We look for the strain along [0001] under uniaxial stress that brings the density of La2CrFeO6 (R-3) to 6.64 g/cm³, to within 0.01 g/cm³, calculating with PBE in VASP. Only the settings -3, -2, -1 and 0 % were available for the calculations.

At 0 %, the first calculation gives 6.57 g/cm³.
The value so far is too low. Since stretching a crystal usually lowers its density, the next setting should lie on the side that corrects this, so we try −1 %, which gives 6.60 g/cm³.
Drawing a straight line through the last two results, we expect the target at about −2.3 %. The nearest setting we can use is −2 %. It gives 6.64 g/cm³.
The result is within the tolerance, so the search is complete after three runs in total.